**Finding the strain along [100] under uniaxial stress that gives FeNi2Pt (Pmma) a chosen transverse strain**

We want the strain along [100] under uniaxial stress at which FeNi2Pt (Pmma) has a transverse strain of -0.777 %, within 0.070 %. To find it, runs are made with PBEsol in VASP. Only the settings -2.4, -1.2, +1.2 and +2.4 % are available for calculation.

The first run, at +1.2 %, gives -0.368 %.
The current value is too high. It is known that a crystal that is stretched in one direction usually shrinks across it, so the appropriate next step is +2.4 %, for which the value is -0.747 %.
That is close enough to the target to count, and the search ends here.